Our target is a minimum direct gap of 0.303 eV for ZnSiN2 (P3m1), with a tolerance of 0.020 eV. The quantity to vary is the biaxial strain in the (11-20) plane. Calculations are done with PBE in VASP 6.6.1. Only the settings 0, +1, +2 and +3 % are available for the calculations.

At +2 %, the calculation gives 0.400 eV. This is too high. One run alone does not tell us which way to go, so we try +1 %. It gives 0.507 eV. The linear estimate is +2.9 %. Of the available settings, +3 % is nearest. It yields 0.293 eV. This is within the tolerance. The search ends here.